# Finding the biaxial strain in the (0001) plane that gives Co3NiSi4 (R3) a chosen density

We want the density of Co3NiSi4 (R3) at 6.516 g/cm³, within 0.020 g/cm³. Calculations with PET-OMat-S in UPET tell us which biaxial strain in the (0001) plane achieves this. We treat the settings as a discrete list: -3, -1.5, 0, +1.5 and +3 %. A run at any value outside this list is not possible.

The first run, at +1.5 %, gives 6.472 g/cm³. The value so far is too low. Since stretching a crystal usually lowers its density, we move to 0 %, which gives 6.589 g/cm³. Settings 0 % and +1.5 % are neighbours, and their results bracket 6.516 g/cm³. Neither result is close enough. We report +1.5 % as the closest, at 6.472 g/cm³, and a linear interpolation puts the target near +0.9 %.